Density of Y4Al4SiGe3 (Amm2) as a function of biaxial strain in the (001) plane

The task is to determine the biaxial strain in the (001) plane at which the density of Y4Al4SiGe3 (Amm2) reaches 4.993 g/cm³, within 0.010 g/cm³. This is addressed by calculations with PBEsol in GPAW. Calculations are available only at the following settings: 0, +1, +2 and +3 %.

A first calculation at +1 % yields 4.925 g/cm³. At this stage the result is too low. It is known that stretching a crystal usually lowers its density. The search therefore moves to 0 %, where the value is 4.992 g/cm³. This satisfies the tolerance, and the search is concluded.